Using SevenNet with SevenNet-0, the Young's modulus is calculated for one candidate at a time, to find which of 10 crystals of space group P-4m2 has a value of 85.8 GPa, within 4.0 GPa.

From previous calculations, the mean nearest-neighbour distance is known for all of the candidates. These values are collected in the table.

| candidate | mean nearest-neighbour distance (Å) |
|---|---|
| ZrHf2Si4SnO16 | 1.72 |
| ZrNbO4 | 2.06 |
| Hg2SeS | 2.64 |
| ZrHfNb2O8 | 2.05 |
| Si3Ge | 2.38 |
| Zn2SeS | 2.40 |
| In2BiAs | 2.78 |
| MgZnCd2O4 | 2.07 |
| Cd2SeS | 2.61 |
| Zr3HfS8 | 2.59 |

For crystals of space group P-4m2, previous calculations suggest that a larger mean nearest-neighbour distance usually goes together with a smaller value of the Young's modulus. The search made use of this trend.

The search starts with ZrNbO4, which gives 123.5 GPa. Since the result is above the target, a crystal with a larger mean nearest-neighbour distance is chosen next. This is Si3Ge, whose mean nearest-neighbour distance is 2.38 Å, and it gives 104.6 GPa. The last two results give a straight line. The target lies at a mean nearest-neighbour distance of about 2.70 Å. Of the candidates left, Hg2SeS is closest (2.64 Å). It gives 26.7 GPa. A straight line through the two latest results points to a mean nearest-neighbour distance near 2.44 Å. The remaining candidate closest to this is Zn2SeS (2.40 Å). The calculation yields 67.8 GPa. Since no untried candidate has a mean nearest-neighbour distance between 2.38 Å and 2.40 Å, which is where the results and the search rule place the wanted crystal, the search ends without a result. Zn2SeS came closest, with 67.8 GPa.